### Biaxial strain in the (111) plane as a route to a target in-plane stress in GaCo (CsCl type)

This search looks for the biaxial strain in the (111) plane at which the in-plane stress of GaCo (CsCl type) equals −6.219 GPa, to within 0.600 GPa. All runs are done with r2SCAN+rVV10 in the unnamed plane-wave code. The search is limited to the settings -1.5, -0.75, +0.75 and +1.5 %, since runs are possible there and nowhere else.

The search starts at −0.75 %. The result is −3.221 GPa. So far the result is too high. It is known that more stretching needs more tensile stress. This points to −1.5 % as the next setting, which gives −6.622 GPa.

This is within the tolerance, and the search ends after two runs. Interpolated between the runs, −6.219 GPa itself lies at about −1.411 %.